Finding the strain along [0001] under uniaxial stress that gives InGaZnO4 (R3m) a desired density

We next determine the strain along [0001] under uniaxial stress that gives InGaZnO4 (R3m) a density of 6.421 g/cm³, within 0.004 g/cm³, through a series of PBEsol calculations in VASP. Runs are available at -4.5, -3, -1.5 and 0 % and at no other settings.

The first run, at 0 %, gives 6.359 g/cm³.

The value so far is too low. Since stretching a crystal usually lowers its density, the next run moved to -3 %, which gave 6.420 g/cm³. This meets the target of 6.421 g/cm³ within the tolerance, which concludes the search.